This search finds the strain along [001] under uniaxial stress for which the minimum direct gap of AlBAs2 (I2_12_12_1) equals 1.436 eV within 0.020 eV. Calculations: HSE06@PBE, GPAW 26.7.0. Geometries were taken from an earlier relaxation with r2SCAN. The available settings are -3, -2, -1 and 0 %. No other settings can be run.

The first run, at 0 %, gives 1.536 eV.
After a first run at the end of the range that came out too high, only one direction is left. −2 % gives 1.328 eV.
The linear estimate is about −1.0 %. We use −1 %, the nearest setting, and obtain 1.449 eV.
This is within the tolerance, so the search ends.